A worked example: screening crystals that contain oxygen by minimum direct gap

Our goal is a crystal with a minimum direct gap of 6.585 eV, within 0.200 eV, chosen from 11 crystals that contain oxygen. The calculations use GLLB-SC in GPAW 26.7.0, and we run them for one candidate at a time. The crystal structures used here were relaxed beforehand with a different method, PBEsol. We already know the mean atomic mass of every candidate. It is shown in the table below.

```
candidate           mean atomic mass (u)
Sr2HfTiO6 (I4/m)                   49.76
CaMoO4 (I4_1/a)                    33.34
MgZnO2 (Pmmn)                      30.42
TaNO (C2/m)                        70.32
Sr2ZrTiO6 (P4/mmm)                 41.03
BiVO4 (I4_1/amd)                   53.99
Mg5ZnO6 (C2/m)                     23.57
Li3Al2GaO6 (C2/m)                  20.04
SiGe3O8 (R-3)                      31.16
MgZr2O5 (Cmcm)                     35.84
ZrHfSe2O2 (Pmm2)                   76.61
```

Earlier calculations on crystals that contain oxygen show a trend that guides our choice: crystals of this kind with a higher mean atomic mass mostly have a smaller minimum direct gap.

The first candidate is Sr2ZrTiO6. Its minimum direct gap comes out as 4.844 eV.

Too low. So the next pick has a lower mean atomic mass. Mg5ZnO6, with 23.57 u, gives 6.611 eV.

Because this result is within the tolerance, this crystal is the one we were looking for.